# Ti2AlGa (Cmmm): in-plane stress as a function of biaxial strain in the (100) plane

The question addressed was at what biaxial strain in the (100) plane the in-plane stress of Ti2AlGa (Cmmm) would be -2.4 GPa, with a tolerance of 0.3 GPa. It was answered by a series of PBE calculations in CP2K. The calculations were restricted to -1.5, -0.75, +0.75 and +1.5 %, and no other settings were available.

The first run, at -1.5 %, gave -3.3 GPa. The current value was too low, and because more stretching needs more tensile stress, the search turned to the side this implied. At +0.75 % the result was 1.6 GPa. Drawing a straight line through the two most recent results gave an estimate of about -1.09 %. At -0.75 %, the nearest setting available, the value was -1.7 GPa. Although the settings -1.5 % and -0.75 % were neighbours whose results enclosed the target of -2.4 GPa, neither result fell within the tolerance. The nearest value, -1.7 GPa, came from -0.75 %. A linear estimate between the two put the target at about -1.08 %.